## Which pressure gives Al2GaInSb4 (Pmm2) the lattice parameter a we want?

I want the lattice parameter a of Al2GaInSb4 (Pmm2) to come to 4.4230 Å, within 0.0050 Å, and I search for the pressure that achieves this with PBE calculations in CP2K 2026.2. Keep in mind that the calculations cover just 0, 1, 2, 3 and 4 GPa. Values in between were not computed.

I begin with 0 GPa, which yields 4.4840 Å.
The current result is too high. I use the fact that pressure usually shortens the lattice parameters to choose the side, and run 2 GPa. The result is 4.4225 Å.
That is close enough to 4.4230 Å, and the search ends.